Finding the biaxial strain in the (10-10) plane that gives Mg4ZnO5 (R-3m) the wanted in-plane stress

We need the biaxial strain in the (10-10) plane that brings the in-plane stress of Mg4ZnO5 (R-3m) to −4.92 GPa, within 1.00 GPa. Runs are made with SevenNet-l3i5+D3(BJ) in SevenNet. The calculations cover -3, -1.5, +1.5 and +3 %. No other settings are available.

The first run is at +3 %. It gives 8.62 GPa.
Current result: too high. From physics, more stretching needs more tensile stress. So the search moves to −1.5 %. Result: −5.24 GPa.
This is within the tolerance. The search ends after two runs.